Identifying a crystal among crystals of three elements with a required effective hole mass

The aim is to find, among 8 crystals of three elements, a crystal whose effective hole mass is 0.698 mₑ to within 0.040 mₑ. Candidates are calculated one after another using LDA in FLEUR MaX-R8.1. The structures used here are those obtained from an earlier relaxation with rVV10. For each candidate, the minimum direct gap has already been calculated. These values are as follows.

```
candidate	structure	minimum direct gap (eV)
Sc2Ge2Te5	P-3m1	0.9
Sc4GeTe7	P-3m1	1.0
CdSnO2	P4/nmm	1.4
SiGeP2	P3m1	1.2
GeBi2Te4	R-3m	0.5
MoTeSe	P6_3mc	1.1
Ge2As2Te5	P-3m1	0.4
GePbO2	P4/nmm	1.6
```

For crystals of three elements, previous results indicate that the effective hole mass is mostly larger where the minimum direct gap is larger. The choice of candidates is guided accordingly. MoTeSe is calculated first. Its effective hole mass is 1.135 mₑ. The result is too high, so a crystal with a smaller minimum direct gap is taken next: GeBi2Te4, with a minimum direct gap of 0.5 eV. It gives 0.108 mₑ. A straight line through the last two results puts the target at a minimum direct gap of about 0.8 eV. Of the remaining candidates, Sc2Ge2Te5 comes closest (0.9 eV), and it gives 0.811 mₑ. Result: no crystal found. Judging by the results so far and the rule that guided the search, the minimum direct gap of the sought crystal is expected to lie between 0.5 eV and 0.9 eV. No untried candidate lies in this interval. The closest result was 0.811 mₑ, for Sc2Ge2Te5.